For Al3Ni (R-3m), the biaxial strain in the (0001) plane is sought at which the density comes to 4.01 g/cm³, within 0.01 g/cm³. Each run is a calculation with PBEsol in VASP. The set of settings at which calculations were possible is limited to -1.5, -0.75, 0, +0.75 and +1.5 %.

The first calculation, at 0 %, gives 4.08 g/cm³. Given that the present result is too high, and given that stretching a crystal usually lowers its density, the appropriate next setting is +0.75 %. It gives 4.04 g/cm³.

The last two results, joined by a straight line, indicate a setting of about +1.31 %. The next run uses the closest available value, +1.5 %, and gives 4.01 g/cm³. This lies within the tolerance around the target of 4.01 g/cm³, and the search ends after three runs.